# Which biaxial strain in the (11-20) plane brings the maximum zone-centre phonon frequency without LO shift of SiGe3 (R3m) to a set value?

At which biaxial strain in the (11-20) plane does the maximum zone-centre phonon frequency without LO shift of SiGe3 (R3m) reach 413 cm⁻¹, within 2 cm⁻¹? You answer this with PBEsol calculations in GPAW. Only the settings -2.4, -1.2, 0, +1.2 and +2.4 % are available for runs.

You start at 0 % and obtain 394 cm⁻¹.

The value is below the target. A single run gives no direction, so you try −1.2 % next and get 405 cm⁻¹.

Drawing a straight line through the last two results puts the target near −2.1 %. The run at −2.4 %, the nearest setting, gives 413 cm⁻¹.

This lies within the tolerance, so the search stops.